We seek the thickness of a film with (001) faces at which Ni2Pd (C2/c) has a mean nearest-neighbour distance of 2.459 Å, within 0.002 Å. The answer comes from PBEsol calculations in VASP. Only the settings 4.2, 6.3, 8.4 and 10.5 Å are available for runs.

First, a run at 6.3 Å. It gives 2.486 Å. This is too high. One run does not show which way to go. So a second run is made at 8.4 Å. It gives 2.490 Å. The last step went the wrong way. So the next run is at 4.2 Å, on the other side. It gives 2.458 Å. The result lies within the tolerance. No further runs are needed.